**Choosing the share of Ti replaced by Zr for a wanted formation energy of Hf4Ti3IrSi8 (Pm)**

Aim: find the share of Ti replaced by Zr at which Hf4Ti3IrSi8 (Pm) has a formation energy of −0.7459 eV/atom, within 0.0020 eV/atom, using r2SCAN in the unnamed plane-wave code. The only available settings are 0, 33.3, 66.7 and 100 %.

Starting at 0 % gives −0.7165 eV/atom.

Because the first run already sits at the end of the available range and its result is too high, the search continues on the one remaining side with 66.7 %, which yields −0.7503 eV/atom.

The results at 0 % and 66.7 % bracket the target. The next run, at 33.3 %, gives −0.7383 eV/atom.

The search ends without a match. Of 33.3 % and 66.7 %, whose results enclose the target −0.7459 eV/atom, 66.7 % is closer with −0.7503 eV/atom, but still outside tolerance. A linear estimate places the target at about 54 %.